# Screening crystals that contain phosphorus for a target minimum optical phonon frequency

Target: a minimum optical phonon frequency of 47.13 cm⁻¹, within 3.00 cm⁻¹. Candidates: 9 crystals that contain phosphorus. Method: r2SCAN in VASP, one candidate per run.

The table lists the mean nearest-neighbour distance of each candidate, taken from earlier calculations.

| candidate | mean nearest-neighbour distance (Å) |
|---|---|
| SiSnP2 (P3m1) | 2.337 |
| Ga2InAsP2 (I-4m2) | 2.424 |
| Al3AsP2 (I-4m2) | 2.390 |
| B2PN (P3m1) | 1.697 |
| In4Sb2AsP (I-4) | 2.652 |
| AlBP2 (P3m1) | 2.088 |
| B3SbAsP (Cm) | 2.029 |
| AlGaPN (Pmc2_1) | 2.042 |
| TaNb3As2P2 (Pmm2) | 2.567 |

In earlier results for crystals that contain phosphorus, a lower minimum optical phonon frequency mostly comes with a larger mean nearest-neighbour distance. Candidates are chosen with this in mind.

For Ga2InAsP2, the first candidate, the minimum optical phonon frequency is 72.60 cm⁻¹. Too high, so a crystal with a larger mean nearest-neighbour distance is tried: TaNb3As2P2, at 2.567 Å, which gives 77.41 cm⁻¹. TaNb3As2P2 breaks the rule of thumb. Its result lies further from the target. Other factors besides mean nearest-neighbour distance matter. The search continues. Since the value is too high, we try In4Sb2AsP. Its mean nearest-neighbour distance of 2.652 Å is larger. The result is 48.54 cm⁻¹. This crystal matches the target of 47.13 cm⁻¹. No further candidates are needed.